**Searching crystals of space group I4/mmm for a target volume per atom**

Here the question is which of 11 crystals of space group I4/mmm gives a volume per atom of 15.47 Å³. A deviation of 0.30 Å³ is allowed. The volume per atom is calculated candidate by candidate, using PBE+U in VASP 6.6.1. The mean atomic mass is already available for all candidates. The table gives it.

| candidate | mean atomic mass (u) |
|---|---|
| Gd2Ti2Se2O5 | 58.9 |
| Ba2SrV2O6 | 50.9 |
| Na2CaV2O7 | 25.0 |
| Sr3Mn2O5F2 | 40.9 |
| La2CuO4 | 57.9 |
| Gd3Ag4Si6 | 82.4 |
| Na2Ca2V3O10 | 25.8 |
| GdMn4Al4In4 | 72.6 |
| Ca5Cr2BiO10 | 37.4 |
| Ba3Mn2O5F2 | 53.3 |
| BaEu2Zr2S7 | 70.7 |

For crystals of space group I4/mmm, earlier results link two properties. When the mean atomic mass is higher, the volume per atom is mostly larger. The search follows this trend.

Start with Na2CaV2O7. The calculation gives 11.86 Å³. The result is below the target. A crystal with a higher mean atomic mass is needed. Sr3Mn2O5F2 has a mean atomic mass of 40.9 u, and it gives 13.83 Å³. A straight line through the last two results puts the target at a mean atomic mass of about 54.1 u. Among the crystals left, Ba3Mn2O5F2 comes nearest, at 53.3 u. It gives 15.42 Å³. The value lies within the tolerance. The crystal we wanted has been found.